## Finding the pressure that gives KIn9Co2 (P6/mmm) the wanted mean nearest-neighbour distance

The question here is what pressure brings the mean nearest-neighbour distance of KIn9Co2 (P6/mmm) to 2.7628 Å, to within 0.0020 Å. Calculations with PET-MAD-S 1.6 in UPET answer it. For this check, the available settings are 0, 0.5, 1 and 2 GPa, so the answer has to come from one of those.

Starting at 2 GPa gives 2.7562 Å. The value so far is too low. Since pressure usually brings the atoms closer together, the next run goes to 0.5 GPa, which gives 2.7749 Å. The last two runs, joined by a straight line, hit the target at roughly 1.47 GPa. 1 GPa is the nearest setting I can use, and it gives 2.7685 Å. This search ends without a match. The target, 2.7628 Å, falls between the results for the neighbouring settings 1 GPa and 2 GPa, and neither is close enough. 1 GPa comes nearest, with 2.7685 Å. A linear estimate puts the target at roughly 1.46 GPa.